### Rb2Se (antifluorite): finding the pressure that gives the wanted volume per atom

The question here is which pressure brings the volume per atom of Rb2Se (antifluorite) to 37.895 Å³, within 0.300 Å³. I ran PBEsol in VASP 6.6.1 to find it. The available runs cover 0, 1, 2 and 4 GPa and nothing in between.

My first calculation is at 0 GPa. It gives 41.959 Å³. With the value too high, I used what is known from physics: pressure lowers the volume per atom. That pointed me to 1 GPa, and the run gave 39.640 Å³. Drawing a straight line through the last two results puts the target at about 1.8 GPa. At 2 GPa, the nearest setting I can use, the result is 37.867 Å³. This result meets the target within the tolerance, and three runs were enough.